Calculations with GLLB-SC in GPAW 26.7.0 are used to find, among 11 crystals of space group Cm, one whose band gap equals 2.7 eV within 0.2 eV. One candidate is calculated at a time. Structural relaxation was carried out separately, with PBE, before the properties were computed. The mean atomic mass of each candidate is already known and is listed below.

| candidate | mean atomic mass (u) |
|---|---|
| AlGa3In2N6 | 45.82 |
| Zn3Be2Te3S2 | 66.11 |
| Ge3TeSeS | 76.09 |
| AlGaO3 | 28.94 |
| SiGeN2O | 28.95 |
| Si4SnC5 | 29.11 |
| Ge5Te3SeS | 85.70 |
| Zn2Cd2HgS5 | 71.65 |
| Ge6Sn3Te3Se4S2 | 86.37 |
| ZnCdHg2S4 | 88.40 |
| Si4Ge5Sn | 59.42 |

Earlier results for crystals of space group Cm show that those with a higher mean atomic mass mostly have a smaller band gap. This guides the choice of the next candidate. The first candidate is AlGa3In2N6, with a band gap of 2.0 eV. Since the result is below target, Si4SnC5 is chosen for its lower mean atomic mass of 29.11 u. It gives 2.1 eV. Too low, so the search moves to a lower mean atomic mass. AlGaO3, with 28.94 u, gives 5.6 eV. To bring the result down, a crystal with a higher mean atomic mass is chosen, namely SiGeN2O at 28.95 u, and it yields 5.6 eV. After four runs, the search is complete and has not found the wanted crystal. The interval from 28.95 u to 29.11 u is where its mean atomic mass is expected to lie, judging by the results so far and the search rule, yet no remaining candidate falls inside it. The value closest to the aim of 2.7 eV was 2.1 eV, obtained for Si4SnC5.